# Locating a chosen c/a ratio within crystals that contain indium

Which of 13 crystals that contain indium has a c/a ratio of 0.831, within 0.100? To answer this, I calculated the c/a ratio of one candidate after another with PBEsol in the unnamed plane-wave code.

For all candidates, the mean atomic mass is known beforehand. The values are listed below.

| candidate | mean atomic mass (u) |
|---|---|
| Hf2InC (P6_3/mmc) | 121 |
| Sc2In (P6_3/mmc) | 68 |
| SrZnIn3 (I4mm) | 99 |
| In2O3 (corundum) | 56 |
| In2S3 (corundum) | 65 |
| InP (wurtzite) | 73 |
| InGaZnO4 (R3m) | 45 |
| InMo3Se3 (P6_3/m) | 91 |
| CdIn2Se4 (P-42m) | 94 |
| Ti2InN (P6_3/mmc) | 56 |
| TlInTe2 (I4/mcm) | 144 |
| Ti2InB2 (P-6m2) | 46 |
| CdIn2Te4 (I-4) | 122 |

To choose among the candidates, I relied on earlier results for crystals that contain indium: in these, the c/a ratio is mostly smaller where the mean atomic mass is higher. The c/a ratio of Ti2InN, the first candidate, is 4.547. Because this is too high, I picked Hf2InC next, with a higher mean atomic mass (121 u). The calculation yields 4.470. Since the result exceeds the target, the next candidate has a higher mean atomic mass. I took TlInTe2 (144 u) and obtained 0.849. This crystal is therefore the one I was looking for.